To find out which share of Te replaced by Se brought the formation energy of Bi4AsTe4Br (C2/m) to -0.303 eV/atom (within 0.005 eV/atom), I did a series of calculations in GPAW 26.7.0 with PBE+D3(BJ). The set of settings open to calculation was 0, 25, 50, 75 and 100 %, and nothing else.

My first run was at 75 %. It gave -0.291 eV/atom. The value was above the target, but a single run gave no direction, so I tried 25 % as well. That gave -0.247 eV/atom. A linear estimate from the previous two points gave about 89 %. I ran the nearest available setting, 100 %, which gave -0.316 eV/atom. In the end there was no suitable setting. The target of -0.303 eV/atom fell between the results of 75 % and 100 %, adjacent settings whose values both lay outside the tolerance. The nearer one was 75 %, with -0.291 eV/atom, and a linear estimate placed the target near 87 %.